# BPO4 (I-4): basal-plane lattice thermal conductivity at 300 K controlled by pressure

The question is which pressure gives BPO4 (I-4) a basal-plane lattice thermal conductivity at 300 K of 50.4 W/(m K), allowing 0.6 W/(m K). It is settled by PET-OMat-S calculations in UPET. Runs exist for 0, 1.5, 3 and 4.5 GPa only.

Starting at 3 GPa yields 59.4 W/(m K).
Too high, and with only one point the trend is unknown. A run at 0 GPa gives 50.2 W/(m K).
With that, the result lies within the tolerance, and the search stops after two runs.
By interpolation, the setting for exactly 50.4 W/(m K) is about 0.07 GPa.